Among 15 crystals of three elements, a crystal with a density of 5.22 g/cm³, within 0.20 g/cm³, is sought. The candidates are calculated individually with MACE-MPA-0 in MACE. For all candidates, the mean atomic mass is available in advance, as follows.

```
candidate	mean atomic mass (u)
AlIn3As4 (Pmm2)	83.89
ScAlAs2 (P4/mmm)	55.45
V2MnCo (P4/mmm)	53.94
BeAl2O4 (Pnma)	18.14
FeNi2Te4 (spinel)	97.66
LaBO3 (P2_1/m)	39.54
Si3Ge2O10 (C2)	25.97
LiNb2O5 (Pmmn)	34.09
Y2CdS4 (spinel)	59.78
ZnCd2S3 (I-4m2)	64.40
TiIrO4 (P2_1/c)	50.68
GaBiO3 (Cm)	65.34
LaFe4As12 (Im-3)	74.20
Sc3AlO6 (R3)	25.78
Ga4Sb3As (Amm2)	89.89
```

For crystals of three elements, previous results indicate that the density is mostly higher where the mean atomic mass is higher. The choice of candidates is guided accordingly.

1. For the first candidate, Y2CdS4, the density comes out as 3.82 g/cm³.
2. The last value being too low, AlIn3As4 follows, with a higher mean atomic mass of 83.89 u. It returns 4.98 g/cm³.
3. Drawing a straight line through the last two points gives a mean atomic mass of approximately 88.88 u. Among the candidates not yet calculated, Ga4Sb3As (89.89 u) is nearest, and it gives 5.27 g/cm³.

Since the value is sufficiently close to the target of 5.22 g/cm³, this is the crystal that was being looked for. The search required three runs.